Adjustment of biaxial strain in its plane to meet an electron affinity specification for MoSeS (single layer)

Target: an electron affinity of 4.179 eV for MoSeS (single layer), within 0.030 eV. The setting varied is biaxial strain in its plane, and the electron affinity is calculated with HSE06@PBE using GPAW 26.7.0. All geometries come from an earlier relaxation with r2SCAN. Runs are available only at -3, -1.5, 0, +1.5 and +3 %.

First, at 0 %: 3.734 eV. Too low. With only one point the direction is unclear, so +3 % was tried next, giving 4.196 eV. Since this is within tolerance, the search ends after two runs.